Among 9 crystals of three elements, the one with a refractive index of 1.921, within 0.040, was sought. The refractive index was calculated for one candidate at a time at the PBEsol+D3(BJ) level with the unnamed plane-wave code.

For each candidate, the minimum direct gap obtained in earlier calculations is summarized in the table below.

| candidate | minimum direct gap (eV) |
|---|---|
| Mg2TiO4 (spinel) | 4.61 |
| WMoS4 (P-6m2) | 1.66 |
| Mg2SiO4 (spinel) | 5.13 |
| Mg2SnO4 (spinel) | 2.10 |
| AlCuS2 (P6_3/mmc) | 1.47 |
| AlAuS2 (P6_3/mmc) | 1.59 |
| AlAgO2 (P6_3/mmc) | 2.71 |
| KNbO3 (P4mm) | 2.43 |
| Mg2ZnO3 (P-3m1) | 3.32 |

For crystals of three elements, earlier results indicate that the refractive index is mostly lower when the minimum direct gap is larger. This relation was applied in selecting the candidates.

Initially, AlAgO2 was calculated, and its refractive index was found to be 2.461. As the value was too high, Mg2TiO4 was taken next because of its larger minimum direct gap of 4.61 eV. A value of 1.955 was obtained. This crystal is therefore the one that was sought, and the search was ended.